**Tuning the band gap of AlN (wurtzite) by strain along [11-20] under uniaxial stress**

The band gap of AlN (wurtzite) is to reach 4.292 eV, within 0.008 eV, by a suitable choice of strain along [11-20] under uniaxial stress. Calculations with PBE in CP2K 2026.2 find it. Before these calculations, the crystal structures were relaxed with PBEsol. We may compute the crystal at -2.25, -1.5, -0.75 and 0 % and at no other setting.

At 0 %, the first run gives 4.182 eV. An end setting was used first and its value is too low. Only one side is left to search, and -0.75 % comes next, with 4.236 eV. The last two runs, joined by a straight line, meet the target at about -1.53 %. At -1.5 %, the nearest setting, the result is 4.287 eV. Close enough to 4.292 eV, within the tolerance. Done.